# Choice of biaxial strain in the (0001) plane for a target volume per atom in InAg2Sn (P3m1)

The task in this entry is to find the biaxial strain in the (0001) plane at which the volume per atom of InAg2Sn (P3m1) comes to 20.49 Å³, with a tolerance of 0.04 Å³. I use PBEsol in the unnamed code. I can only run calculations at the following settings: -2, -1, 0, +1 and +2 %.

Beginning with 0 %, I get 20.87 Å³. I next try -2 %, because the current value is too high and stretching a crystal usually gives it more volume. The run gives 20.46 Å³. With this value inside the tolerance, the search is complete after two runs.